This section records a search among 13 crystals of space group P-6m2 that contain nitrogen for one with an elastic constant C13 of 132.63 GPa, within 4.00 GPa. Each candidate was calculated in turn with PET-MAD-S 1.6 in UPET 0.3.1. The following table shows, for every candidate, the formation energy known from earlier calculations.

\begin{tabular}{lr}
\hline
candidate & formation energy (eV/atom) \\
\hline
ZrHf3Nb4N8 & -1.65 \\
Zr2Mo3N5 & -0.88 \\
Zr2W3N5 & -0.85 \\
LiTaNCl & -1.00 \\
HfInN2F & -1.06 \\
Nb4AlSiN2 & -0.81 \\
Hf2WMoN4 & -1.03 \\
TaMoN2 & -0.73 \\
HfNb2VN4 & -1.42 \\
Sc2TiAgN4 & -1.23 \\
HfTiN2 & -1.89 \\
Zr2TiNbN4 & -1.77 \\
Nb3VC2N2 & -0.83 \\
\hline
\end{tabular}

I relied on a trend seen in earlier results for crystals of space group P-6m2 that contain nitrogen: where the formation energy is higher, the elastic constant C13 is mostly higher as well.

The first candidate is HfTiN2, and its elastic constant C13 comes out as 76.00 GPa. The result lies below the target, so the next candidate was HfNb2VN4, with a higher formation energy of −1.42 eV/atom. Its result is 97.66 GPa. Too low, so I looked for a higher formation energy and took HfInN2F (−1.06 eV/atom). The result is 30.43 GPa. Here the result for HfInN2F went against the rule of thumb, away from the target. Since the formation energy does not settle it, the search continues. Since the result is too low, the next candidate has a higher formation energy. I chose TaMoN2 (−0.73 eV/atom), which gives 130.64 GPa. This crystal meets the target of 132.63 GPa, and I ended the search here.